**Matching the mean nearest-neighbour distance of AlGaAsP (Pmm2) to a goal through the pressure**

Using GFN1-xTB in tblite, we look for the pressure that brings the mean nearest-neighbour distance of AlGaAsP (Pmm2) to 2.41 Å, with a tolerance of 0.01 Å. The available settings are limited to 0, 1.5, 3 and 4.5 GPa.

The first calculation is done at 3 GPa. It comes out at 2.37 Å. Our current value is too low, and pressure usually brings the atoms closer together. The search therefore moves to 1.5 GPa, which gives 2.39 Å.

The last two runs, joined by a straight line, put the target at roughly 0.0 GPa. At 0 GPa, the closest setting to that, the result is 2.41 Å. This lies within the tolerance around the target of 2.41 Å, and the search stops after three runs.